In this part I wanted to find out which of 10 crystals that contain yttrium has an effective electron mass of 2.251 mₑ, within 0.080 mₑ. I calculated the effective electron mass for one candidate at a time with PBEsol in SIESTA. All structures were taken from an earlier relaxation with LDA.

The following table shows the band gap of the candidates, as known from earlier calculations.

| candidate | band gap (eV) |
|---|---|
| La2YScO6 (P4/mmm) | 1.75 |
| Y6ScInN8 (C2/m) | 0.38 |
| LaYSc2O6 (P-3m1) | 3.25 |
| YScTa2O8 (P2) | 4.01 |
| LaYAl2O6 (P-3m1) | 3.56 |
| YTaSi2O8 (I-4m2) | 3.44 |
| LaLu2YO6 (P-3m1) | 3.17 |
| Y2ScInN4 (R-3m) | 0.70 |
| LaY2ScSi4O14 (C2) | 4.69 |
| LaYSc2O6 (Cm) | 3.18 |

Among crystals that contain yttrium, a larger band gap mostly goes with a larger effective electron mass, according to earlier results. This helped me decide which candidate to try. My first calculation was for LaYSc2O6 (P-3m1), with a result of 0.927 mₑ. The value was too low. I therefore picked LaY2ScSi4O14, with a larger band gap of 4.69 eV, and got 2.268 mₑ. So the answer is LaY2ScSi4O14, with 2.268 mₑ. This took two runs.